### MgAl2Cu (Cmcm): density of states near the Fermi level against thickness of a film with (001) faces

Target: a density of states near the Fermi level of 0.351 states/eV per atom for MgAl2Cu (Cmcm), within 0.020 states/eV per atom. The thickness of a film with (001) faces is varied in PBEsol runs with VASP. We can run at 3.5, 7.1, 10.6 and 14.2 Å only.

At 7.1 Å, the first run gives 0.510 states/eV per atom. This is above the target. With a single run the direction is unclear, so 3.5 Å is tried next: 0.808 states/eV per atom.

That step went the wrong way, so the next run is at 10.6 Å: 0.421 states/eV per atom. Moving further in the same direction, to 14.2 Å, gives 0.358 states/eV per atom. With this result inside the tolerance, the search is complete.